# Adjusting the strain along [001] under uniaxial stress to reach a set band gap in In2AsP (P-4m2)

Using B3LYP in PySCF 2.15.1, we determined the strain along [001] under uniaxial stress required for the band gap of In2AsP (P-4m2) to equal 0.99 eV within 0.01 eV. All calculations were carried out on structures relaxed beforehand with PBEsol. Runs are available at 0, +0.75, +1.5 and +2.25 % and at no other settings.

The first run was performed at 0 % and gave 1.09 eV. An extreme setting was used for the first run, and its value exceeded the target. The remaining candidates therefore all lay to one side of it. Moving to +0.75 % gave 1.07 eV. As the shift was in the right sense but too small, the search continued to +1.5 %, where the value was 1.03 eV. From a linear estimate through the last two runs, the target should be reached at roughly +2.25 %. At +2.25 %, the closest accessible setting, the value was 0.99 eV. With this value inside the tolerance, the search was concluded.

The following table gathers every run mentioned in this section, arranged in the order in which each was made.

```
strain (%)  band gap (eV)
0                    1.09
0.75                 1.07
1.5                  1.03
2.25                 0.99
```